# Screening crystals of space group Cmm2 for a given formation energy

Using PBEsol in Quantum ESPRESSO 7.5, we calculate the formation energy of 10 crystals of space group Cmm2 one by one until a value of -1.006 eV/atom, within 0.100 eV/atom, is found. Values of volume per atom for all candidates, known from earlier calculations, are collected in the table below.

| candidate | volume per atom (Å³) |
|---|---|
| Ti2TaVO8 | 10.54 |
| MnCrN2F2 | 10.55 |
| Si5Sn2C | 20.19 |
| CdHg3Te2S2 | 29.75 |
| TaIr2WO8 | 11.15 |
| Ti2TaVS8 | 18.68 |
| IrW2MoO8 | 10.96 |
| Ba2Ti3PbO9 | 12.67 |
| Ti2TaVSe8 | 21.62 |
| SiGeSn2O8 | 10.33 |

The choice of candidates follows a trend from earlier results for crystals of space group Cmm2: a larger volume per atom mostly comes with a higher formation energy. The first candidate is IrW2MoO8, with a calculated formation energy of -1.688 eV/atom. This is below the target, so a crystal with a larger volume per atom is next: Ba2Ti3PbO9, with 12.67 Å³. It gives -2.951 eV/atom. Contrary to the rule of thumb, Ba2Ti3PbO9 moved the result away from the target. The volume per atom thus does not determine the outcome alone, and the search goes on. To raise the result, we select Ti2TaVSe8, with a larger volume per atom of 21.62 Å³. Its value is -0.804 eV/atom. From the last two results, a linear estimate suggests a volume per atom of about 20.78 Å³. Among the remaining crystals, Si5Sn2C (20.19 Å³) is closest, and its value is 0.339 eV/atom. The result for Si5Sn2C does not follow the expected trend and moves away from the target. The volume per atom is therefore not the sole influence, and further candidates are calculated. To lower the result, we select Ti2TaVS8, with a smaller volume per atom of 18.68 Å³. Its value is -1.087 eV/atom. This crystal is therefore the one sought, found after five runs.